### Search for a target maximum zone-centre phonon frequency without LO shift among crystals of space group R-3m that contain silicon

The question considered is which of 11 crystals of space group R-3m that contain silicon reaches a maximum zone-centre phonon frequency without LO shift of 180.9 cm⁻¹, with a tolerance of 20.0 cm⁻¹. The maximum zone-centre phonon frequency without LO shift is computed candidate by candidate, with PET-OMat-S in UPET. The candidates and their known mean atomic mass are as follows.

| candidate | mean atomic mass (u) |
|---|---|
| V2SiC | 35 |
| CoNiSi2Ge2 | 53 |
| NbMoSi2 | 61 |
| Mn2GaAg4Si | 80 |
| CdFe6Si | 59 |
| Hf3Si3N8 | 52 |
| CdFe2Co4Si | 61 |
| SiC | 20 |
| Si5SnN8 | 27 |
| CoRu3Si8 | 49 |
| TiMoSi2 | 50 |

For crystals of space group R-3m that contain silicon, earlier results indicate that mean atomic mass and maximum zone-centre phonon frequency without LO shift mostly move in opposite directions. Candidates with a higher mean atomic mass are therefore expected to have a lower maximum zone-centre phonon frequency without LO shift.

Calculated first, CoRu3Si8 has a maximum zone-centre phonon frequency without LO shift of 336.9 cm⁻¹.

To bring the result down, a crystal with a higher mean atomic mass is chosen, namely NbMoSi2 at 61 u, and it yields 351.1 cm⁻¹.

Contrary to the tendency assumed, NbMoSi2 gives a result further from the target. Other factors besides the mean atomic mass evidently play a part. As the result exceeds the target, the next candidate should have a higher mean atomic mass. Mn2GaAg4Si, with 80 u, yields 186.2 cm⁻¹.

This value lies within the tolerance, which identifies the crystal sought. The search stops after three runs.